Solution: tuning the lattice parameter a of LuHfAlO5 (Amm2) through the pressure

The task is to find the pressure that brings the lattice parameter a of LuHfAlO5 (Amm2) to 10.3056 Å within 0.0070 Å. I use r2SCAN in VASP for each run. I can only carry out calculations at 0, 2, 4 and 6 GPa and at no other setting.

A first run at 0 GPa yields 10.4381 Å. So far the value is too high. From physics, pressure usually shortens the lattice parameters. I therefore continue with 4 GPa, and the result is 10.3453 Å.

From the last two points, a straight line gives roughly 5.7 GPa. The closest setting I can use is 6 GPa, and it gives 10.3036 Å. I am now within the tolerance of the target and stop after three runs.